This search covers 10 crystals of space group Cm that contain tellurium. The target is a band gap of 0.415 eV, within 0.030 eV. We run rSCAN in VASP for one candidate at a time. We did not relax the structures with the same method. The relaxation was done before, with r2SCAN.

We already know the mean atomic mass of all candidates. The table gives it.

| candidate | mean atomic mass (u) |
|---|---|
| Cd4HgTe2Se3 | 114 |
| Zn3CdTeSe2S | 78 |
| Ge2BiSbTe5 | 124 |
| GaGe2SbTe5 | 108 |
| Sc2Ge2Te4Se | 92 |
| Sn4TeSe2S5 | 77 |
| InGe2SbTe5 | 113 |
| Zn7Hg2Te6S3 | 96 |
| ZnCd3TeSe2S | 90 |
| BeCd4Te3Se2 | 100 |

Which candidate comes next? For crystals of space group Cm that contain tellurium, earlier results help. A higher mean atomic mass there mostly means a smaller band gap.

Candidate 1 is BeCd4Te3Se2. We get a band gap of 1.043 eV.

Too high. We move to a higher mean atomic mass and choose Ge2BiSbTe5, whose mean atomic mass is 124 u. The result is 0.223 eV.

A straight line through the last two results reaches the target at a mean atomic mass of about 118 u. The nearest remaining candidate is Cd4HgTe2Se3, with 114 u. We get 0.520 eV.

After three runs, no crystal was found. The results point to a mean atomic mass from 114 u to 124 u. None of the remaining candidates falls in this window. Cd4HgTe2Se3 came closest, at 0.520 eV.